## Required biaxial strain in the (001) plane for a target mean nearest-neighbour distance in SrPSe3 (P2_1/c)

This memo tracks a search on SrPSe3 (P2_1/c). The biaxial strain in the (001) plane is varied until the mean nearest-neighbour distance is 2.391 Å within 0.001 Å. All runs use PET-MAD-S 1.6 in UPET 0.3.1. Results can be obtained only for -1.5, -0.75, 0, +0.75 and +1.5 %.

Run 1 at 0 % gives 2.386 Å. Current result: too low. From physics, stretching a crystal usually moves its atoms apart. So the search moves to +0.75 %. Result: 2.388 Å.

A straight line through the last two runs reaches the target at about +1.88 %. The nearest available setting is +1.5 %. It gives 2.391 Å. This is within the tolerance. The search ends after three runs.

Table of all runs, in the order performed:

| strain (%) | mean nearest-neighbour distance (Å) |
|---|---|
| 0 | 2.386 |
| 0.75 | 2.388 |
| 1.5 | 2.391 |